At which biaxial strain in the (110) plane would the density of SiC (zinc blende) come to 3.02 g/cm³, within 0.01 g/cm³? We answered this with PET-OMat-S runs in UPET. Runs were possible only at 0, +1.5, +3 and +4.5 %.

Starting at 0 %, we obtained 3.18 g/cm³.

The value was too high. Since stretching a crystal usually lowers its density, the next run used +1.5 %, which gave 3.10 g/cm³.

A linear estimate from the last two runs put the target near +3.0 %, so we ran at +3 %, the closest setting available. It gave 3.02 g/cm³.

It was within the tolerance, so the search stopped there.